Screening crystals that contain sodium for a target band gap

The target was a band gap of 3.7 eV, within 0.3 eV, and the candidates were 12 crystals that contain sodium. I calculated them one at a time with PBE0@PBE in GPAW 26.7.0. The structures were not relaxed in these runs, as that had already been done with PBEsol. Each candidate's mean atomic mass was known in advance and is given here.

| candidate | mean atomic mass (u) |
|---|---|
| KNaAl2Te4 (I422) | 78.3 |
| NaRhO2 (R-3m) | 39.5 |
| NaMgF3 (Pnma) | 20.9 |
| NaHO (Cmcm) | 13.3 |
| NaMgF3 (cubic perovskite) | 20.9 |
| NaMgAs (P4/nmm) | 40.7 |
| NaIO3 (P2_13) | 39.6 |
| NaSrAs (P-62m) | 61.8 |
| BaNaZrBiO6 (F-43m) | 55.7 |
| Na5Li3O4 (P-43m) | 16.6 |
| NaSbF6 (Fm-3m) | 32.3 |
| NaTlO (P6_3mc) | 81.1 |

Earlier results for crystals that contain sodium showed that those with a higher mean atomic mass mostly had a smaller band gap, so I used that to guide the choice.

The first candidate was NaIO3, and its band gap came out as 5.8 eV. Too high, so I moved to a higher mean atomic mass and tried BaNaZrBiO6, whose mean atomic mass is 55.7 u. The result was 3.8 eV. Since that was close enough to 3.7 eV, this crystal was the one sought.